# Steering the density of NiBi (NiAs type) with the strain along [0001] under uniaxial stress

Which strain along [0001] under uniaxial stress puts the density of NiBi (NiAs type) at 12.09 g/cm³, allowing 0.01 g/cm³ either way? Runs with LDA in CP2K 2026.2 provide the answer. Runs were possible at a fixed set of values, namely -2, -1, 0, +1 and +2 %.

The first run, at 0 %, gives 12.06 g/cm³. The result is too low. Basic physics says that stretching a crystal usually lowers its density. This makes −1 % the sensible next setting. It returns 12.09 g/cm³. The value at −1 % is 12.09 g/cm³, close enough to 12.09 g/cm³. The whole search needed two runs.